The question is which of 8 crystals of space group Pbcm that contain iron reaches a net spin moment per atom outside the frozen 4f shells of 0.20 μB within 0.01 μB. Calculations with PBE in VASP 6.6.1 address one candidate at a time. The table below lists the volume per atom of every candidate, taken from earlier calculations.

| candidate | volume per atom (Å³) |
|---|---|
| SmAl3Fe2 | 16.8 |
| TmFeSb3 | 22.5 |
| Sm2AlFe | 22.7 |
| TmFeBi3 | 25.6 |
| HoCrFeSi2 | 15.0 |
| Tm3V2Fe2 | 19.5 |
| Tb3Fe2SiGe | 19.7 |
| NdFeP3 | 16.6 |

For crystals of space group Pbcm that contain iron, earlier results indicate that net spin moments per atom outside the frozen 4f shells mostly fall as volumes per atom rise. Candidates are chosen accordingly.

The search begins with SmAl3Fe2, which gives 0.26 μB. Above target. Tm3V2Fe2, whose volume per atom is larger at 19.5 Å³, gives 0.20 μB. This crystal is the one sought. Search complete.